The aim was to find the share of In replaced by Ga that brings the density of In2CdO4 (spinel) to 6.435 g/cm³, within 0.020 g/cm³. I calculated it with PBE in Quantum ESPRESSO 7.5. Calculations are possible at 0, 25, 50, 75 and 100 % only, and at no other setting.

A first calculation at 25 % gives 6.625 g/cm³. That is too high, and one run does not show which way to go, so I made a second run at 0 %. It gives 6.698 g/cm³. A straight line through the last two runs reaches the target at about 90 %. The nearest setting available is 100 %, which gives 6.291 g/cm³. A straight line through the two latest runs points to about 65 %. The nearest available setting is 75 %, where I obtained 6.436 g/cm³. The result meets the target of 6.435 g/cm³ within the tolerance, so the search ends after four runs.